## Tuning of ZrHfN2O (Cm) toward a target lattice parameter b by means of the share of O replaced by S

The question addressed here is which share of O replaced by S yields a lattice parameter b of 3.38 Å for ZrHfN2O (Cm), within 0.01 Å. It is answered by MACE-MPA-0+D3(BJ) calculations in MACE 0.3.16. The settings accessible to the calculations are restricted to 0, 33.3, 66.7 and 100 %.

A first run at 0 % gives 3.27 Å. Since the value at the extreme setting used first was too low, the search was continued on the only remaining side, with 33.3 %. A value of 3.31 Å was obtained. A straight line through the last two results reaches the target at about 92 %. The nearest available setting, 100 %, gives 3.42 Å. A linear estimate from the last two runs places the target at about 76 %. The calculation is therefore performed at 66.7 %, the closest available setting, and yields 3.39 Å. This is within the tolerance of the target, 3.38 Å, and the search was ended after four runs.